Progress on adjusting pressure to bring the Fermi velocity of Nb2C (CdI2 type) to a target value

We want to find the pressure at which the Fermi velocity of Nb2C (CdI2 type) comes to 3.069 ×10⁵ m/s, to within 0.005 ×10⁵ m/s, using PBE calculations in Quantum ESPRESSO 7.5. Only the settings 0, 3, 6 and 12 GPa are available for runs.

The first run, at 0 GPa, gives 2.976 ×10⁵ m/s. The first run already used the setting at the end of the range, and its value came out too low. Only settings on one side remain, so the next run used 3 GPa, which gave 2.996 ×10⁵ m/s. A linear estimate from the two most recent runs gives about 13.9 GPa. The nearest available setting is 12 GPa, which yields 3.071 ×10⁵ m/s. This result is inside the tolerance, so the search is complete.